For LaTaO4 (P2/c), the strain along [001] under uniaxial stress is varied until the volume per atom equals 13.790 Å³ within 0.004 Å³. Each run is an r2SCAN calculation in the unnamed code. The accessible settings are limited to -1, -0.5, 0, +0.5 and +1 %.

At 0 %, the first result is 13.807 Å³. Stretching a crystal usually gives it more volume. With the value too high, this points to -0.5 % as the next setting. Result: 13.788 Å³.

The target of 13.790 Å³ is met within tolerance, and the search stops here. Interpolation between the runs puts exactly 13.790 Å³ at about -0.447 %.